The aim is to find the biaxial strain in the (001) plane at which HfTi3Si4 (Pm) has an in-plane stress of -4.36 GPa, to within 0.60 GPa. Each run uses PBEsol in GPAW. Results can be obtained at -2, -1, +1 and +2 %, but not at intermediate settings.

Starting at -2 %, the calculation returns -6.07 GPa.
The current result is too low, and more stretching needs more tensile stress. This points to -1 % as the next setting. The run there gives -3.00 GPa.
No setting meets the tolerance. The target of -4.36 GPa lies between the results for -2 % and -1 %, which are neighbouring settings, but neither result is close enough. The closer is -1 %, with -3.00 GPa. A straight line between the two results reaches the target at about -1.4 %.